The volume per atom of In2AsP (P-4m2) depends on the biaxial strain in the (001) plane, and PET-OMAD-S runs in UPET are used to find where it reaches 27.22 Å³, within 0.03 Å³. The workflow accepts -1, 0, +1 and +2 % as settings and no others.

The initial run is made at 0 % and gives 26.79 Å³. It is known that stretching a crystal usually gives it more volume. As the value so far is too low, +2 % is the appropriate next setting. It yields 27.23 Å³. This value is close enough to the target, and the search stops here.